Effective electron mass among crystals that contain nitrogen

The aim is to identify, among 15 crystals that contain nitrogen, a crystal whose effective electron mass is 0.31 mₑ within 0.03 mₑ. Calculations with LDA in CP2K are performed on one candidate at a time. The minimum direct gaps of the candidates are known from previous calculations and are given below.

| candidate | minimum direct gap (eV) |
|---|---|
| Y2Al5N7 (R-3m) | 1.28 |
| BAsN2 (R3m) | 1.30 |
| InBPN (P-6m2) | 0.83 |
| ScAl2GaN4 (P-42m) | 3.52 |
| InB5P3N3 (Amm2) | 0.30 |
| Sc2AlInN4 (Pmmm) | 0.69 |
| ScInN2 (Pmn2_1) | 1.72 |
| GaN (zinc blende) | 1.82 |
| SiGe5N8 (R-3m) | 2.21 |
| MgScGaSnN4 (Pm) | 1.44 |
| YAl2GaN4 (P3m1) | 2.39 |
| Ti2N2O (Cmc2_1) | 2.16 |
| YInN2 (P-4m2) | 1.55 |
| Y2In5N7 (R-3m) | 0.93 |
| GaAlN2 (Pca2_1) | 3.22 |

In crystals that contain nitrogen, a larger minimum direct gap has usually been associated with a larger effective electron mass. This observation, limited to crystals that contain nitrogen, guides the order in which candidates are examined.

1. For GaN, the first candidate, the effective electron mass is found to be 0.17 mₑ.
2. Since the value falls short of the target, the search turns to a crystal with a larger minimum direct gap, namely YAl2GaN4 (2.39 eV). The result is 0.25 mₑ.
3. Because this value is below the target, the next calculation concerns GaAlN2, whose minimum direct gap is larger, at 3.22 eV. It returns 0.27 mₑ.
4. As the result is too low, ScAl2GaN4 is chosen next, its minimum direct gap of 3.52 eV being larger. It produces 0.90 mₑ.

Taken together with the guiding rule, the results place the minimum direct gap of the desired crystal between 3.22 eV and 3.52 eV, in keeping with the target of 0.31 mₑ. No candidate yet to be examined has a minimum direct gap in this range, and the search therefore concluded without a result. Of the crystals computed, GaAlN2 came closest, with 0.27 mₑ.